**Pressure required for a given lattice parameter c of In8Te6SeS (Cmm2)**

The aim is to find the pressure at which In8Te6SeS (Cmm2) has a lattice parameter c of 11.9389 Å, within 0.0600 Å. The lattice parameter c is calculated with PBE in CP2K 2026.2. The settings at which a run can be performed are 0, 1.5, 3 and 4.5 GPa, and no intermediate values are available.

At 0 GPa, the first calculation yields 12.0745 Å.

With the result too high, the search turns to the side indicated by physics: pressure usually shortens the lattice parameters. Accordingly, 3 GPa is run next and returns 11.3697 Å.

Between 0 GPa and 3 GPa the value crosses the target. At 1.5 GPa the result is 11.7683 Å.

Between 0 GPa and 1.5 GPa there is no further setting, and the target of 11.9389 Å lies between their two results. Neither result is within the tolerance. The best available result is 12.0745 Å for 0 GPa. A straight line through both results crosses 11.9389 Å at about 0.7 GPa.